To find at which biaxial strain in the (001) plane the density of Ru2P (Pnma) comes to 9.998 g/cm³, within 0.008 g/cm³, we ran calculations with PBEsol in Quantum ESPRESSO 7.5. The available settings are limited to -1, -0.5, 0, +0.5 and +1 %, and no runs are possible between or beyond them.

The first run, at +1 %, gives 9.917 g/cm³.

So far the result is too low. It is known that stretching a crystal usually lowers its density, and this points to 0 % as the next setting. That run gives 9.999 g/cm³.

The value falls within the tolerance of the target, which completes the search in two runs.